Minimum direct gap among crystals that contain oxygen

Among 13 crystals that contain oxygen, one with a minimum direct gap of 4.272 eV, within 0.100 eV, was sought. Candidates were calculated one after another with PBE, using Quantum ESPRESSO. All crystals were taken in structures that had already been relaxed with PBEsol. The following table gives the known mean atomic mass of each candidate.

| candidate | structure | mean atomic mass (u) |
|---|---|---|
| HfTiO4 | Pmmm | 48.39 |
| BiSbO4 | P2_1/c | 65.79 |
| ZrGeO4 | I-4m2 | 37.98 |
| ZnAl2O4 | spinel | 26.19 |
| YScO3 | P3m1 | 36.37 |
| Si3GeO8 | P-4 | 23.74 |
| Bi2TeCl2O | P-4m2 | 105.41 |
| MgSiO3 | R-3 | 20.08 |
| ScAlO3 | I4/mcm | 23.99 |
| HfSiO4 | Cmmm | 45.10 |
| Li8TiO6 | P6_3cm | 13.29 |
| ZrHfPb2O6 | Amm2 | 78.01 |
| Y2TiPbO6 | R32 | 52.89 |

Earlier results for crystals that contain oxygen showed that those with a higher mean atomic mass mostly had a smaller minimum direct gap, and this guided the choice of candidates.

1. The first candidate was HfSiO4, whose minimum direct gap came out as 2.010 eV.
2. The value lay below the target, so Li8TiO6, with a lower mean atomic mass (13.29 u), followed. It gave 4.267 eV.

This was the crystal sought, and the search ended after two runs.